What we set out to find was the strain along [1-100] under uniaxial stress that brought the maximum zone-centre phonon frequency without LO shift of MoSeS (P-6m2) to 423.09 cm⁻¹ within 1.00 cm⁻¹, using CHGNet 0.3.0+D3(BJ) calculations in the chgnet package. Only the settings -2.4, -1.6, -0.8 and 0 % are admissible for the calculations.

Our first try was at 0 %, which came out at 402.78 cm⁻¹. That first run, at the outermost setting, gave a value that was too low. Nothing lay past it, so we went the other way to -0.8 %, and the result was 413.13 cm⁻¹. Going by a straight line through the two latest results, the target sat at roughly -1.57 %. The closest setting on offer was -1.6 %, which came out at 422.85 cm⁻¹. That landed within the tolerance, which ended the search.